# Adjusting the biaxial strain in the (001) plane to give ZrHfO4 (P-4m2) a chosen mean nearest-neighbour distance

The question here is at which biaxial strain in the (001) plane the mean nearest-neighbour distance of ZrHfO4 (P-4m2) reaches 2.0470 Å, within 0.0010 Å. Calculations with PBEsol in VASP answer it. One thing to be aware of is that the setting cannot be varied freely. Runs are possible at -3, -2, -1 and 0 % and at no other values.

Starting at 0 %, the value is 2.0671 Å.

The current result is too high, and stretching a crystal usually moves its atoms apart. Putting those two together, the next setting to try was -2 %. It gave 2.0474 Å.

That is within the tolerance, so the search stops here.